### Screening crystals of space group P4/mmm by Young's modulus

The target is a Young's modulus of 80.5 GPa, with a tolerance of 10.0 GPa. We compute candidates from 14 crystals of space group P4/mmm one after the other, using LDA in VASP.

The table below lists the mean nearest-neighbour distance of each candidate from earlier calculations.

```
candidate,mean nearest-neighbour distance (Å)
Zn2SeS,2.5505
K2TaNbSe6,2.7115
TaNbC2,2.2078
MnZn2Ni,2.4771
Ba2ScTaO6,2.1529
Ba2TaFeO6,2.1213
CsPbBr2Cl,3.0633
PbSnS2,2.8879
YSc2InN4,2.2538
Li5InTeN2,2.1094
CsPbBrCl2,3.0207
Sr2TiMnO6,2.0391
TiTaW2Mo4,2.7073
HfTi2Fe,2.6182
```

Among crystals of space group P4/mmm, a larger mean nearest-neighbour distance has mostly gone together with a lower Young's modulus in earlier results, and the search makes use of this. The first candidate is CsPbBrCl2, and its Young's modulus comes out as 27.1 GPa. Since the result is too low, we go to a smaller mean nearest-neighbour distance: PbSnS2, at 2.8879 Å, gives 87.0 GPa. This crystal matches the target of 80.5 GPa, and the search stops after two runs.